# Tuning the minimum direct gap of CsCl (CsCl type) by pressure

This search finds the pressure that brings the minimum direct gap of CsCl (CsCl type) to 6.20 eV, with a tolerance of 0.02 eV. All runs were done with HSE06 in PySCF 2.15.1. Keep in mind that the geometries come from an earlier relaxation with PBEsol. Only the settings 0, 1.5, 3, 4.5 and 6 GPa can be used here, so any value in between has to be judged from these runs.

Starting at 3 GPa, we obtain 6.41 eV. Since the value is too high and one run says nothing about direction, we add a run at 1.5 GPa, which yields 6.52 eV.

A linear estimate from the last two runs puts the target near 5.9 GPa. We run at 6 GPa, the closest available setting, and get 6.21 eV. That meets the target within the tolerance, which ends the search after three runs.